### Finding the biaxial strain in the (0001) plane at which LuYN2 (P-3m1) reaches a target volume per atom

For LuYN2 (P-3m1), which biaxial strain in the (0001) plane brings the volume per atom to 13.761 Å³? We accept a result within 0.040 Å³. Calculations are done with WC, using SIESTA 5.4.2. Only -1.2, 0, +1.2 and +2.4 % can be used as settings.

The first run is at -1.2 %. It gives 13.489 Å³.

We try 0 % next, because the value is too low and stretching a crystal usually gives it more volume. The run gives 13.742 Å³. Close enough. The search stops after two runs.